Calculations with LDA in SIESTA are used to find the biaxial strain in the (010) plane at which the density of CdAg7 (Cmmm) comes to 10.85 g/cm³, allowing a deviation of 0.01 g/cm³. Only the settings -2, -1, 0, +1 and +2 % are accessible to calculation.

A first calculation at +2 % yields 10.82 g/cm³. The value obtained so far is too low. Since stretching a crystal usually lowers its density, the next run is made at 0 %, which gives 10.91 g/cm³.

A linear estimate from the last two results places the target near +1.3 %. The run is therefore made at +1 %, the closest setting available, and yields 10.85 g/cm³. This result agrees with the target of 10.85 g/cm³ within the tolerance, and the search ends after three runs.